**Candidates from gold-doped crystals with a required substitution energy**

This search goes through 9 gold-doped crystals to find one with a substitution energy of 4.115 eV within 0.200 eV. The calculations use PET-OMat-S in UPET, one crystal at a time. The following table lists the distance to the site's neighbours of each candidate, taken from earlier calculations.

```
candidate	crystal structure	defect	mean distance to neighbours (Å)
Al2CuAg	P4mm	Au-doped, cell of 32 atoms	2.828
PdPtSiGe	Pm	Au-doped, cell of 32 atoms	2.776
SmCu4Ag	F-43m	Au-doped, cell of 24 atoms	3.017
PbF2	Pnma	Au-doped, cell of 24 atoms	2.555
CdS	wurtzite	Au-doped, cell of 36 atoms	2.698
Zn2In2CdO6	R3m	Au-doped, cell of 44 atoms	2.214
BaPtSi3	I4mm	Au-doped, cell of 25 atoms	2.592
Al4CuRh	I422	Au-doped, cell of 24 atoms	2.663
MgZnCdO3	P2_1/m	Au-doped, cell of 24 atoms	2.399
```

Since earlier results for gold-doped crystals show that a larger distance to the site's neighbours mostly goes with a lower substitution energy, the distance to the site's neighbours serves as a guide in this search.

1. We start with Au-doped CdS, which gives 1.945 eV.
2. The result lies below the target. We therefore move to a smaller distance to the site's neighbours and calculate Au-doped MgZnCdO3 (2.399 Å), which yields 3.074 eV.
3. This is too low, so a crystal with a smaller distance to the site's neighbours is next: Au-doped Zn2In2CdO6, whose distance to the site's neighbours is 2.214 Å. It gives 4.119 eV.

It matches the target of 4.115 eV within the tolerance, and the search stops after three runs.